The target is a density of 7.1 g/cm³ for PbSe (rock salt), within 0.1 g/cm³, and the setting to find is the share of Pb replaced by Ge. The runs used PBE in GPAW. The available settings for runs are 0, 25, 50, 75 and 100 %, and no others.

The first run, at 0 %, gives 7.9 g/cm³.
With the first run at the limit of the range giving a value that was too high, every remaining setting lies on one side of it. Next in line was 25 %, which gave 7.4 g/cm³.
A linear estimate through the last two runs gives about 40 %. 50 % is the nearest setting there, with 6.9 g/cm³.
Between the neighbouring settings 25 % and 50 %, the result crosses 7.1 g/cm³, but neither one is within the tolerance. So no available setting meets the target. The closest result is 6.9 g/cm³, from 50 %. Linear interpolation puts 7.1 g/cm³ at about 40 %.